**Screening crystals that contain tungsten for a chosen band gap**

Which of 12 crystals that contain tungsten has a band gap of 1.01 eV, within 0.01 eV? The band gap is calculated with HSE06@PBE in GPAW, one candidate at a time. Before these calculations, all structures had been relaxed with rev-vdW-DF2. The mean atomic mass of each candidate is already known:

```json
[
  {"candidate": "WMoO6", "structure": "Pm", "mean atomic mass (u)": 46.97},
  {"candidate": "W2Mo2Te7S", "structure": "Pm", "mean atomic mass (u)": 123.74},
  {"candidate": "WMoSe4", "structure": "P-3m1", "mean atomic mass (u)": 99.28},
  {"candidate": "W4Te7Se", "structure": "Pm", "mean atomic mass (u)": 142.29},
  {"candidate": "W2Mo2Te7Se", "structure": "Pm", "mean atomic mass (u)": 127.65},
  {"candidate": "WMoTe3S", "structure": "Pm", "mean atomic mass (u)": 115.77},
  {"candidate": "WMoTe4", "structure": "Cm", "mean atomic mass (u)": 131.70},
  {"candidate": "WMo3Se4S4", "structure": "Pm", "mean atomic mass (u)": 76.32},
  {"candidate": "W3MoS8", "structure": "P-6m2", "mean atomic mass (u)": 75.33},
  {"candidate": "NbReW2S8", "structure": "Pmm2", "mean atomic mass (u)": 75.27},
  {"candidate": "WMo3S8", "structure": "Pmm2", "mean atomic mass (u)": 60.68},
  {"candidate": "W4SeS7", "structure": "P3m1", "mean atomic mass (u)": 86.56}
]
```

Among crystals that contain tungsten, a higher mean atomic mass mostly goes with lower values of band gap, according to earlier results. The search uses this.

1. The first result, for WMo3S8, is 1.38 eV.
2. This is more than the target, which points toward a higher mean atomic mass. W4SeS7, with 86.56 u, gives 1.32 eV.
3. This is above the target. A candidate with a higher mean atomic mass should help, and WMoSe4 has one, at 99.28 u. Its result is 1.31 eV.
4. The value is too high, so WMoTe3S is tried next for its higher mean atomic mass of 115.77 u. It gives 1.02 eV.

The search therefore ends here with the crystal sought.